We want to know at which strain along [1-100] under uniaxial stress the uniaxial stress of CrFeB4 (P-6m2) comes to 2.763 GPa, give or take 0.600 GPa. The calculations were done with PBEsol in VASP 6.6.1. Keep in mind that we can run it at -2, -1, +1 and +2 %, and at no other setting.

The first setting tried was -1 %, and it gave -3.202 GPa. Up to now the value is too low. It is known that more stretching needs more tensile stress. Following that, the search moves on to +1 %, where the result is 3.126 GPa.

That meets the target within the tolerance, so there was no need to go further. In all, the search used two runs. Interpolating between the runs, exactly 2.763 GPa would be reached at about +0.89 %.